### Screening of crystals of space group I4_1/amd by effective hole mass

This section searches 9 crystals of space group I4_1/amd for an effective hole mass of 0.932 mₑ, with a tolerance of 0.100 mₑ. Each candidate is calculated in turn with PBEsol using CP2K.

The band gap of the candidates, as obtained in earlier calculations, is summarised in the following table.

\begin{tabular}{lr}
\hline
candidate & band gap (eV) \\
\hline
LuVO4 & 2.877 \\
NaReO4 & 4.136 \\
MgWO4 & 4.648 \\
TiSiS4 & 0.744 \\
SrAg2S2 & 1.925 \\
MgMoO4 & 3.716 \\
NbBS4 & 0.444 \\
LuNbO4 & 3.956 \\
InPO4 & 2.742 \\
\hline
\end{tabular}

For crystals of space group I4_1/amd, earlier results indicate that the band gap and the effective hole mass mostly rise together: a larger band gap tends to accompany a larger effective hole mass. The choice of candidates follows this.

For MgMoO4, the first candidate, the calculation gives 4.303 mₑ.

Too high a value calls for a smaller band gap, so TiSiS4 (0.744 eV) follows. It gives 0.973 mₑ.

With this result the search for a crystal matching 0.932 mₑ is complete.